Selection from crystals that contain carbon by band gap

Using PBE0 in the unnamed plane-wave code, we calculate the band gap of 11 crystals that contain carbon in sequence until one reaches 2.450 eV within 0.100 eV. These calculations start from structures relaxed with PBEsol.

Each candidate's mean atomic mass, known in advance, is given in the table.

| candidate | structure | mean atomic mass (u) |
|---|---|---|
| SiC | R3m | 20 |
| TiSiC2 | R3m | 25 |
| TiSi4C5 | I-4m2 | 22 |
| Si4GeC5 | I-4m2 | 25 |
| Si3SnC4 | P3m1 | 31 |
| Si4PbC5 | I-4m2 | 38 |
| Ge2CO6 | C222 | 28 |
| TiSiC2 | Ima2 | 25 |
| YRh3C | Pm-3m | 82 |
| Al2TeC | R3m | 48 |
| BC2N | P222_1 | 12 |

For crystals that contain carbon, a smaller band gap has mostly been found together with a higher mean atomic mass, and the selection relies on this.

First, TiSiC2 (R3m) is calculated, yielding 2.765 eV.

Too high: the next candidate needs a higher mean atomic mass. Ge2CO6, at 28 u, yields 6.203 eV.

Contrary to the expected trend, Ge2CO6 moves the result away from the target. The mean atomic mass is clearly not the whole story. Since the value lies above the target, we choose Al2TeC, a crystal with a higher mean atomic mass (48 u). It returns 1.132 eV.

From a straight line through the latest two points, the target corresponds to a mean atomic mass of about 43 u. We calculate Si4PbC5 (38 u), the closest match, and obtain 2.393 eV.

No further candidates need to be examined, since this crystal meets the tolerance.